Which of 11 crystals of space group P2/m has a band gap of 7.6 eV, within 0.1 eV? The band gap is calculated for one candidate at a time with PBE in CP2K. The calculations start from structures that had already been relaxed with PBEsol.

The table below gives the mean atomic mass of every candidate, which is known in advance.

```
candidate   mean atomic mass (u)
Al2WMo3                     87.6
SiGeSn2O8                   38.8
Y6ScAlN8                    44.8
Zn2GaAgO4                   46.5
SrCaMg4Bi4                 106.1
NaLi2F3                     15.6
Y6ScInN8                    50.3
Y6ScGaN8                    47.5
CuAuPd                     122.3
MnCoSb4                    100.2
WMo3O8                      50.0
```

For crystals of space group P2/m, earlier results suggest that the band gap is mostly smaller where the mean atomic mass is higher. The choice of candidates follows this trend. For the first candidate, Al2WMo3, the result is 0.0 eV. The value falls short of the target. Next is NaLi2F3, which has a lower mean atomic mass (15.6 u), and it gives 7.6 eV. NaLi2F3 meets the target with 7.6 eV. The search took two runs.